Which of 11 crystals that contain gallium has a minimum direct gap of 3.952 eV, within 0.200 eV? Calculations in VASP 6.6.1 with HSEsol answer this, one candidate after another. The structures used here were not relaxed with the same method. Their relaxation had been done with r2SCAN. The table below lists the mean atomic mass of each candidate. These values are already known.

```
candidate    structure  mean atomic mass (u)
AlGa3SbP3         Pmm2                    56
AlGa2InPN3          Pm                    44
AlGa3As3N         Pmm2                    59
Na3GaF6          Fm-3m                    25
Al4GaSb5           R3m                    79
GaBP2              R3m                    36
InGaZnO4           R3m                    45
Al2Ga4As3P3         P1                    54
AlGaIn2O6           Cm                    42
Ga2O3         P6_3/mmc                    37
Lu2AlGaO6           Cm                    54
```

Within crystals that contain gallium, crystals with a higher mean atomic mass mostly show a smaller minimum direct gap. This comes from earlier results. It guides which candidate we try.

We start with Al2Ga4As3P3. The calculation gives 2.182 eV.

This is below the target. A lower mean atomic mass should help. AlGaIn2O6 has a mean atomic mass of 42 u, and its result is 3.495 eV.

A linear estimate suggests a mean atomic mass of about 38 u. No remaining candidate is closer to this than Ga2O3, at 37 u. The calculation gives 3.849 eV.

The value meets the target of 3.952 eV. The search ends with this crystal.